To find which of 12 lithium vacancies reaches a defect formation energy of 4.22 eV (within 0.20 eV), candidates were run one by one with PBE in VASP.

For each candidate, the outward shift of the neighbours is already known from earlier calculations:

| candidate | crystal structure | defect | mean outward shift of neighbours (Å) |
|---|---|---|---|
| LiNbO3 | R3c | Li vacancy, cell of 39 atoms | 0.114 |
| LiTaO3 | R-3 | Li vacancy, cell of 39 atoms | 0.090 |
| Li2HgI4 | P-42m | Li vacancy, cell of 27 atoms | -0.179 |
| Li3Zn2SbO6 | C2/m | Li vacancy (site 1 of 2), cell of 35 atoms | 0.083 |
| LiCoO2 | R-3m | Li vacancy, cell of 27 atoms | 0.051 |
| LiAl2Ni | Heusler | Li vacancy, cell of 31 atoms | -0.108 |
| Li2LaAl | Heusler | Li vacancy, cell of 31 atoms | -0.056 |
| Li2IrReO6 | R-3 | Li vacancy, cell of 39 atoms | 0.111 |
| Na2LiF3 | P-3m1 | Li vacancy, cell of 23 atoms | 0.152 |
| Li2Zn | R3m | Li vacancy (site 2 of 2), cell of 26 atoms | -0.029 |
| Li2CO3 | C2/c | Li vacancy, cell of 35 atoms | 0.161 |
| LiBiF6 | R-3 | Li vacancy, cell of 31 atoms | 0.062 |

As earlier results for lithium vacancies show, a larger outward shift of the neighbours usually means a higher defect formation energy. Candidates are chosen with this in mind.

Run 1: the Li vacancy in Na2LiF3, with 6.47 eV. Next, the Li vacancy in LiCoO2, picked for its smaller outward shift of the neighbours of 0.051 Å because the last value was too high. It returns 2.79 eV. The next choice follows a straight line through the last two results, which reaches the target at an outward shift of the neighbours near 0.090 Å. Nearest remaining is the Li vacancy in LiTaO3 (0.090 Å), with 5.38 eV. Linear estimate from the last two results: an outward shift of the neighbours of about 0.073 Å. The closest candidate left is the Li vacancy in Li3Zn2SbO6, at 0.083 Å, which yields 4.29 eV. This is the crystal the search was looking for, so it ends here.